This search goes through 8 films that contain sulfur to find one whose electron affinity is 3.18 eV, within 0.04 eV. Candidates are run one at a time with vdW-DF-C09 in SIESTA. The crystal structures were relaxed beforehand with PBEsol, a different method from the one used for these values.

Earlier calculations have already provided the band gap of these candidates. They are listed here.

```
candidate          crystal structure                    film  band gap (eV)
Pb5Te2Se2S(11-20)                R3m                   8.8 Å            1.0
Mg2Si2SO5(100)                     –  12 Å, S at the surface            2.5
CdPbSeS(11-20)                   R3m                   6.1 Å            2.1
Cd5Te2SeS2(11-20)                R3m                   4.3 Å            2.3
CuAgS(100)                      Cmcm                   7.8 Å            1.6
KCSN(010)                       Pbcm                  16.4 Å            4.1
RbInS2(110)                    I-42d                  10.4 Å            2.1
MgZn4Se4S(11-20)                 R3m                   4.0 Å            2.9
```

In earlier results for films that contain sulfur, the electron affinity has mostly been smaller where the band gap is larger, so the band gap serves as a guide for picking candidates.

1. The search begins with Pb5Te2Se2S(11-20), whose electron affinity is 3.77 eV.
2. That is too high, so the next candidate has a larger band gap: CdPbSeS(11-20), with 2.1 eV. It gives 3.15 eV.

Its result is within the tolerance, so the search stops here with this crystal as the answer.